At which biaxial strain in its plane does Sn4Te3SeS4 (single layer) reach a mean nearest-neighbour distance of 2.73 Å, to within 0.01 Å? This is settled by PBEsol calculations run in VASP. Available settings for the runs: 0, +1, +2 and +4 %, and no others.

The search starts at 0 %, which gives 2.69 Å. Current result is too low, and stretching a crystal usually moves its atoms apart. That points to +1 %, which comes out at 2.70 Å.

Drawing a straight line through the two latest results puts the target at about +4.0 %, so +4 % is used as the nearest available setting. Result: 2.73 Å. The result at +4 %, 2.73 Å, lies within the tolerance, so the search stops here after three runs.

Below is the full list of runs, kept in the order in which they were done.

```json
[
  {"strain (%)": 0, "mean nearest-neighbour distance (Å)": 2.69},
  {"strain (%)": 1, "mean nearest-neighbour distance (Å)": 2.70},
  {"strain (%)": 4, "mean nearest-neighbour distance (Å)": 2.73}
]
```